Question: at which biaxial strain in the (001) plane does the mean nearest-neighbour distance of In4SbAs2P (Pm) reach 2.6442 Å, within 0.0010 Å? Calculations with MACE-MPA-0 in MACE are used to find out. We can set up runs at -1.5, -0.75, 0, +0.75 and +1.5 % and at no other setting.

Beginning with +0.75 %, the value comes out at 2.6652 Å. So far the value is too high. Known from physics: stretching a crystal usually moves its atoms apart. Next run uses −0.75 % and gives 2.6518 Å.

The last two runs, joined by a straight line, put the target near −1.60 %. Next is −1.5 %, the nearest available, with 2.6441 Å. This meets the target of 2.6442 Å. Search ends.